From 10 crystals that contain sulfur, a crystal with a band gap of 2.01 eV, within 0.07 eV, is to be found. Candidates are calculated singly with HSE06@PBE in GPAW 26.7.0. The crystal structures were relaxed with r2SCAN+D3(BJ) before these calculations.

The candidates are listed with their known mean atomic mass.

<table>
<tr><th>candidate</th><th>mean atomic mass (u)</th></tr>
<tr><td>WMoS6 (P4cc)</td><td>59</td></tr>
<tr><td>In8Se7S (Pm)</td><td>94</td></tr>
<tr><td>W3MoSe4S4 (Pm)</td><td>91</td></tr>
<tr><td>In4Se3S3 (P2/m)</td><td>79</td></tr>
<tr><td>Ga2TeS2 (I4_1md)</td><td>66</td></tr>
<tr><td>MoSeS (Pnma)</td><td>69</td></tr>
<tr><td>GeS2 (Ibam)</td><td>46</td></tr>
<tr><td>WMoTeS3 (Cm)</td><td>84</td></tr>
<tr><td>AlGa4InSe3S3 (Cm)</td><td>63</td></tr>
<tr><td>GaS (R-3m)</td><td>51</td></tr>
</table>

Among crystals that contain sulfur, a higher mean atomic mass has mostly been found together with a smaller band gap in earlier calculations, and the search is guided accordingly.

A band gap of 1.48 eV is obtained for WMoS6, the first candidate. Since the value is too low, GeS2 is calculated next for its lower mean atomic mass of 46 u. The result is 2.99 eV. A linear estimate from the last two results places the target near a mean atomic mass of 54 u. The closest remaining candidate, GaS at 51 u, yields 2.39 eV. For the target of 2.01 eV, the search was concluded without a result. It is inferred from the computed values and the search rule that a mean atomic mass between 51 u and 59 u would be needed. No untried candidate is found in that window. The closest computed value, 2.39 eV, belongs to GaS.